Which of the crystals of space group R3m reaches a chosen effective hole mass

The task is to find, among 12 crystals of space group R3m, a crystal with an effective hole mass of 0.201 mₑ within 0.030 mₑ. We use rev-vdW-DF2 in VASP and treat the candidates one by one. The table below lists the minimum direct gap for every candidate, taken from earlier calculations.

```
candidate,minimum direct gap (eV)
CdPbSeS,1.23
CdSnS2,0.90
CdPbSe2,1.10
AgBiHN,1.18
GaSe,0.65
ZnPbSe2,1.02
Al2TeSe,1.17
GaInS2,0.82
Zn2TeSe,0.41
MgSn3O4,1.40
BN,4.67
SrPbSbI,1.34
```

Earlier results for crystals of space group R3m show that those with a larger minimum direct gap mostly have a larger effective hole mass. This guides the choice of candidates. We take MgSn3O4 first and obtain an effective hole mass of 0.579 mₑ. We are above the target and move to Zn2TeSe, whose minimum direct gap of 0.41 eV is smaller. This gives 0.162 mₑ. A straight line through the last two results puts the target at a minimum direct gap of about 0.50 eV. Among the remaining candidates, GaSe comes nearest (0.65 eV), and it gives 0.186 mₑ. Here the result agrees with the target of 0.201 mₑ, which identifies this crystal as the one sought.